Which of the crystals of four elements has the wanted minimum direct gap

We look for a crystal among 12 crystals of four elements whose minimum direct gap is 1.3 eV, to within 0.1 eV. Candidates are calculated one by one with PBEsol in GPAW 26.7.0. The crystal structures were relaxed beforehand with a different method, rVV10.

Before the search, we already know the mean atomic mass of each candidate, as listed below.

```json
[
  {"candidate": "GaGe2BiSe5", "structure": "P3m1", "mean atomic mass (u)": 90.98},
  {"candidate": "Ge4TeSe2S", "structure": "Pm", "mean atomic mass (u)": 76.02},
  {"candidate": "SnPbTeSe", "structure": "R3m", "mean atomic mass (u)": 133.12},
  {"candidate": "PtGeSe2S2", "structure": "P2/m", "mean atomic mass (u)": 81.63},
  {"candidate": "SnPb3Te2Se2", "structure": "Pm", "mean atomic mass (u)": 144.18},
  {"candidate": "Ge3SnTeSe3", "structure": "Pm", "mean atomic mass (u)": 87.64},
  {"candidate": "AlB2PN2", "structure": "Cm", "mean atomic mass (u)": 17.93},
  {"candidate": "GaInBN3", "structure": "Amm2", "mean atomic mass (u)": 39.56},
  {"candidate": "ScGeSb3S7", "structure": "P3m1", "mean atomic mass (u)": 58.94},
  {"candidate": "AlB2AsN2", "structure": "Cm", "mean atomic mass (u)": 25.26},
  {"candidate": "MgZn2Sn3O6", "structure": "P3m1", "mean atomic mass (u)": 50.60},
  {"candidate": "MgZn2Ge3O6", "structure": "P3m1", "mean atomic mass (u)": 39.08}
]
```

We rely on a trend seen in earlier results for crystals of four elements. Those with a higher mean atomic mass mostly have a smaller minimum direct gap.

We start with GaGe2BiSe5. Its minimum direct gap is 0.4 eV. Since the value falls short of the target, AlB2PN2 was taken next because of its lower mean atomic mass of 17.93 u. The result is 1.5 eV. From a linear estimate based on the last two results, the target should lie at a mean atomic mass of roughly 31.21 u. We take AlB2AsN2, whose mean atomic mass of 25.26 u is nearest, and get 1.3 eV. This crystal is the one the search was for. It took three runs to find it.